Tuning the band gap of GeTe (R3m) by biaxial strain in the (0001) plane

This search finds the biaxial strain in the (0001) plane for which GeTe (R3m) reaches a band gap of 0.558 eV, with a tolerance of 0.020 eV. Runs use revPBE in FLEUR MaX-R8.1. Geometries come from an earlier relaxation with r2SCAN. Only the following settings are available for runs: -2, -1, 0, +1 and +2 %.

Run 1 is at 0 %: 0.503 eV. The result falls short of the target. A second run at +2 %, to find the direction, gives 0.626 eV. A linear estimate from the last two runs puts the target at about +0.9 %. The run at +1 %, the closest setting, gives 0.567 eV. With this result inside the tolerance, the search ends. It took three runs.